The goal is the biaxial strain in the (11-20) plane that brings the minimum direct gap of AlGa2As2P (P3m1) to 1.02 eV, within 0.01 eV. We calculate with PBEsol in the unnamed plane-wave code. The data set contains runs at -1.5, -0.75, 0, +0.75 and +1.5 % only.

Starting at +0.75 %, the calculation gives 0.89 eV. The value lies below the target. A single run cannot tell the direction, so we try +1.5 % next and obtain 0.76 eV.

Drawing a straight line through the last two results, we expect the target at about 0.00 %. The run at 0 %, the nearest option, yields 1.02 eV. That matches the target of 1.02 eV within the tolerance, and the search ends after three runs.